Search for SiGe (wurtzite): at what strain along [0001] under uniaxial stress is the maximum zone-centre phonon frequency without LO shift equal to 346 cm⁻¹, within 1 cm⁻¹? Each run is a GFN1-xTB calculation in tblite. Runs are available only at -3.6, -2.4, -1.2 and 0 %.

Starting at 0 % gives 333 cm⁻¹. The first run used the setting at the end of the range, and its value was too low. Only settings on one side remain. The next run uses −1.2 % and gives 338 cm⁻¹. A straight line through the two latest runs meets the target at about −3.1 %. At −3.6 %, the nearest setting, the run gives 354 cm⁻¹. A linear estimate from the last two runs puts the target at about −2.4 %. The next run is at −2.4 %, the nearest setting. Result: 346 cm⁻¹. This meets the target of 346 cm⁻¹. No further runs.

All runs are listed below in the order in which they were made.

```
strain (%)	max. phonon at Γ, no LO shift (cm⁻¹)
0	333
-1.2	338
-3.6	354
-2.4	346
```